The question: at which pressure does the volume per atom of GeSn (I-4m2) reach 21.993 Å³, within 0.080 Å³? Calculations with LDA in SIESTA answer it. Only the settings 0, 2, 4 and 6 GPa are open to us.

The starting point is 0 GPa. There the value is 22.600 Å³. So far the value is too high. We know that pressure lowers the volume per atom. The search therefore moves to 2 GPa. The result is 21.969 Å³. That result is close enough to the target of 21.993 Å³. The search stops here.